**Ga3InSb2As2 (P3m1): solving for the biaxial strain in the (0001) plane that yields a given volume per atom**

The question here is at which biaxial strain in the (0001) plane the volume per atom of Ga3InSb2As2 (P3m1) reaches 29.165 Å³, within 0.060 Å³. We answer it with PW91 calculations in VASP. The settings available for a run are 0, +0.8, +1.6 and +2.4 %, and nothing in between.

At +0.8 %, the first calculation comes out at 28.757 Å³.
So far the value is too low, and stretching a crystal usually gives it more volume. That points to +2.4 % as the next setting, and it gives 29.496 Å³.
A linear estimate from the last two runs suggests +1.68 %. The nearest setting on offer is +1.6 %, and it gives 29.124 Å³.
The result falls within the tolerance, which completes the search.